Here is a search problem. For Ti (hcp), at which pressure does the lattice parameter a come to 2.8868 Å within 0.0050 Å? The runs use PBEsol in the unnamed code. Only the settings 0, 3, 6, 9 and 12 GPa are open to us, so we work with these.

The first run, at 0 GPa, gives 2.9021 Å. So far the result is too high. Here it helps that pressure usually shortens the lattice parameters. Following that, we move to 3 GPa, which gives 2.8782 Å. The target of 2.8868 Å lies between the results for 0 GPa and 3 GPa, which are neighbours among the available settings, but neither result is within the tolerance. The closest is 3 GPa, with 2.8782 Å. A straight line between the two results would reach the target at about 1.9 GPa.